The aim is to find the biaxial strain in the (001) plane at which the density of Cu2AgSn (Pmn2_1) reaches 9.511 g/cm³, within 0.009 g/cm³, using PBEsol calculations in GPAW 26.7.0. At present, the calculations can be carried out at -1, -0.5, 0, +0.5 and +1 % only.

A first run at 0 % comes out at 9.554 g/cm³.

The value so far is too high. Because stretching a crystal usually lowers its density, the next run uses +1 %, which gives 9.455 g/cm³.

From the last two runs, a straight line puts the target at about +0.43 %. Closest to that is +0.5 %, with a result of 9.507 g/cm³.

This lies within the tolerance, so the search ends here.